## Screening crystals of space group Pmn2_1 for a target transverse speed of sound

Among 12 crystals of space group Pmn2_1, we look for one whose transverse speed of sound lies within 0.100 km/s of 2.964 km/s. The calculations use UPET at the PET-OMAD-S level, one candidate at a time. Each candidate's mean atomic mass has already been determined and is shown in the following table.

| candidate | mean atomic mass (u) |
|---|---|
| InCuAg2 | 99 |
| InPd2Bi | 134 |
| LuHO2 | 52 |
| Al2AsP | 40 |
| Li3BiO4 | 37 |
| MgCdW2O6 | 60 |
| GaHO2 | 26 |
| InPt2As | 145 |
| PdPtSi2 | 89 |
| InHO2 | 37 |
| Pt2SiSn | 134 |
| AlHO2 | 15 |

The choice of candidate is guided by earlier results for crystals of space group Pmn2_1: in these, the mean atomic mass and transverse speed of sound mostly move in opposite directions, so a higher mean atomic mass points to a lower transverse speed of sound.

The calculation for PdPtSi2, the first candidate, yields a transverse speed of sound of 2.524 km/s. The result lies below the target. We therefore move to a lower mean atomic mass and try MgCdW2O6 (60 u), which gives 3.029 km/s. With this result inside the tolerance, the crystal sought has been found.